Finding the strain along [0001] under uniaxial stress that gives Cd6TeSe5 (R3) a target volume per atom

We determine the strain along [0001] under uniaxial stress at which Cd6TeSe5 (R3) has a volume per atom of 29.202 Å³. The tolerance is 0.020 Å³. Calculations use PET-OMAD-S as implemented in UPET. Calculations are available only at 0, +1, +2 and +3 %.

The first run, at 0 %, gives 29.095 Å³.

The current result is too low. It is known that stretching a crystal usually gives it more volume. This points to +2 %, which yields 29.305 Å³.

Fitting a straight line to the last two points gives roughly +1.0 %. The nearest setting we can use is +1 %. It returns 29.200 Å³.

This is within the tolerance, so no further run is needed.